We search for the strain along [001] under uniaxial stress at which the mean nearest-neighbour distance of Cu3Ag3Sn2 (Pm) equals 2.7367 Å within 0.0005 Å, using PET-MAD-S 1.6 in UPET. Runs can only be done at -1, 0, +1 and +2 %. Nothing in between is available.

A first run at 0 % gives a value of 2.7437 Å. We know that stretching a crystal usually moves its atoms apart. With the value so far too high, the next setting to try is -1 %. It gives 2.7366 Å.

This meets the tolerance, which ends the search after two runs. An exact value of 2.7367 Å would lie at about -0.99 %, by interpolation between runs.